For InCuSeS (P3m1), the share of In replaced by Ga is sought at which the lattice parameter c equals 6.45 Å within a tolerance of 0.01 Å. The lattice parameter c is calculated with PBEsol using VASP. Calculations are available only at 0, 33.3, 66.7 and 100 %.

Initially, a run is made at 66.7 %. It returns 6.36 Å.

This is below the target. As a single run does not show which direction to take, a second run is made at 100 %. It gives 6.30 Å.

The change went in the wrong direction, so the search turns to the opposite side. At 33.3 % the value is 6.45 Å.

The value is thus close enough to the target of 6.45 Å, and the search concludes.